From 11 crystals of space group Ima2, a crystal is to be identified whose volume per atom is 38.94 Å³, within 0.70 Å³. The volume per atom is obtained one candidate at a time from PBE calculations in CP2K. The mean atomic mass is known for every candidate and is given in the following table.

| candidate | mean atomic mass (u) |
|---|---|
| In2TeS | 97 |
| HfSiO4 | 45 |
| HfGeO4 | 53 |
| SiGeO4 | 27 |
| Ga2AsP | 61 |
| HfWSi | 130 |
| GaBSO2 | 29 |
| Sr2In2O5 | 54 |
| InAlSb2 | 96 |
| GaAlSb2 | 85 |
| Ba2ZnBiSb | 134 |

Since earlier results for crystals of space group Ima2 show that a higher mean atomic mass mostly accompanies a larger volume per atom, this relation serves as a guide in choosing among the candidates. For HfWSi, the first candidate, the calculation gives 16.39 Å³. The value is too low. Taking Ba2ZnBiSb next, whose mean atomic mass is 134 u and thus higher, gives 38.49 Å³. This crystal is therefore the one sought, and the search ends.